The search seeks, among 15 films with (11-20) faces that contain arsenic, one with an ionisation energy of 5.722 eV to within 0.020 eV, calculating each candidate in turn with HSE06 in VASP. Before these calculations, the structures were relaxed with PBEsol. From earlier calculations, the candidates have the following band gaps.

```
candidate          crystal structure                     film  band gap (eV)
In2AsP(11-20)                    R3m                    6.3 Å           1.04
GaAlAs2(11-20)                  P3m1                   10.0 Å           1.95
AlGaInAs3(11-20)                P3m1                    4.1 Å           2.35
Ga3SbAs2(11-20)                 P3m1                    4.1 Å           1.99
CaCd2As2(11-20)                P-3m1                    6.6 Å           0.83
AlIn2SbAs2(11-20)               P3m1                    8.6 Å           1.60
Ga4AsPN2(11-20)                    –    7 Å, P at the surface           1.35
AlGaSbAs(11-20)                  R3m                   12.6 Å           1.32
GaInSbAs(11-20)                 P3m1                    6.5 Å           1.25
AlGa4As3P2(11-20)                R3m                    7.9 Å           1.74
AlInAsP(11-20)                  P3m1                    4.1 Å           2.75
In3As2P(11-20)                  P3m1                    4.3 Å           2.26
GaInAsP(11-20)                   R3m                    4.1 Å           2.43
Al3Sb2As(11-20)                 P3m1                    6.4 Å           0.60
In4AsP3(11-20)                     –  10 Å, As at the surface           1.59
```

The choice is guided by earlier results for films with (11-20) faces that contain arsenic, in which the ionisation energy is mostly higher where the band gap is larger. The first calculation, of AlIn2SbAs2(11-20), yields 5.329 eV. Too low, so the search turns to a larger band gap, choosing AlGaInAs3(11-20) (2.35 eV), which gives 5.726 eV. This meets the target of 5.722 eV within the tolerance, so the crystal is the one looked for.